**A target effective hole mass among single layers**

This search asks which of 12 single layers reaches an effective hole mass of 0.515 mₑ, within 0.100 mₑ. We use PBEsol in GPAW 26.7.0 and calculate one candidate at a time.

The following table gives, for each candidate, the band gap found in earlier calculations.

| candidate | band gap (eV) |
|---|---|
| InBr3 | 3.044 |
| CdBiClO2 | 3.180 |
| Sb2As2Te2SeS3 | 0.661 |
| TiSn3S8 | 0.425 |
| ZrTiSn2Se8 | 0.393 |
| BiSbAs2Te3Se3 | 0.619 |
| Pt3SnS8 | 1.269 |
| NbAgCl6 | 1.290 |
| AsCl3 | 2.962 |
| Ge2Bi2Te5 | 0.853 |
| B6SeC3S2 | 1.108 |
| Hf3TeSeS4 | 0.613 |

Our choice was guided by earlier results for single layers, which show that those with a larger band gap mostly also have a larger effective hole mass. We start with AsCl3. Its effective hole mass is 2.722 mₑ. We need to bring the value down, so the next crystal should have a smaller band gap. We pick Ge2Bi2Te5 (0.853 eV) and get 0.491 mₑ. This crystal fulfils the target of 0.515 mₑ. It is the one we were looking for, found after two runs.